## Determination of the share of Al replaced by Ga at which Al2AsP (R3m) reaches a specified lattice parameter c

At which share of Al replaced by Ga does the lattice parameter c of Al2AsP (R3m) come to 6.822 Å, to within 0.001 Å? Calculations with PET-MAD-S 1.6 in UPET 0.3.1 are used to answer this. Calculations are available only at the following settings: 0, 16.7, 66.7, 83.3 and 100 %.

At 16.7 %, the initial calculation yields 6.833 Å. This is above the target. Since a single run does not show which direction to take, a second run is made at 83.3 %. It gives 6.819 Å. The straight line defined by the last two runs meets the target at approximately 69 %. The next run is therefore made at 66.7 %, the nearest available setting, giving 6.824 Å. Between the neighbouring settings 66.7 % and 83.3 % the result passes the target of 6.822 Å, but neither setting comes within the tolerance. The setting 66.7 % gives the closest value, 6.824 Å. Interpolating linearly, the target would be reached at roughly 73 %.

A complete list of the runs, arranged in the order in which they were made, is given in the table below.

| share replaced (%) | c (Å) |
|---|---|
| 16.7 | 6.833 |
| 83.3 | 6.819 |
| 66.7 | 6.824 |